Among 8 films that contain magnesium, one is sought whose ionisation energy lies within 0.06 eV of 6.42 eV. Each candidate is calculated in turn with revPBE+D3(BJ) in CP2K. The crystal structures had been relaxed beforehand with PBEsol.

For each candidate, the band gap is already available from previous calculations, as follows.

```
candidate         crystal structure    film  band gap (eV)
Mg3H2Cl4(100)                I4/mmm   3.6 Å           4.47
MgZnO2(010)                  Pmc2_1  11.2 Å           1.81
MgO(11-20)                 wurtzite   9.9 Å           3.11
CaMgSi(010)                    Pnma   8.8 Å           0.35
MgZnCd2S4(11-20)               P3m1   4.0 Å           2.96
MgHg2SeS2(100)                I-4m2   8.4 Å           1.15
MgSiO3(100)                    C2/m  20.7 Å           3.24
MgSnO3(0001)                    R-3   4.7 Å           3.20
```

The choice is guided by earlier results for films that contain magnesium: in most of them, a larger band gap is accompanied by a higher ionisation energy.

The first candidate is MgZnCd2S4(11-20), and its ionisation energy comes out at 6.32 eV. Since the value lies below the target, MgO(11-20) is chosen for its larger band gap of 3.11 eV. Its result is 5.36 eV. The result for MgO(11-20) moved away from the target, contrary to the working rule, so the band gap is not all that counts. The search continues. Since the value lies below the target, Mg3H2Cl4(100) is chosen for its larger band gap of 4.47 eV. Its result is 7.37 eV. This is too high, so a crystal with a smaller band gap is taken next: MgSiO3(100), with 3.24 eV. It gives 6.42 eV. The result matches the target of 6.42 eV, so this crystal is the one looked for, found after four runs.